LDA calculations in Quantum ESPRESSO locate the thickness of a film with (010) faces that gives NbW (Cmmm) a density of states near the Fermi level of 0.97 states/eV per atom, within 0.02 states/eV per atom. We can run calculations only at 4.5, 6.7, 9 and 11.2 Å.

We start at 9 Å and obtain 0.87 states/eV per atom. The value falls short of the target. A single run gives no direction, so we try 4.5 Å next and get 1.19 states/eV per atom.

The target lies between the results at 4.5 Å and 9 Å, so the next run uses 6.7 Å, between them. It gives 0.98 states/eV per atom. That result meets the tolerance, and the search ends after three runs.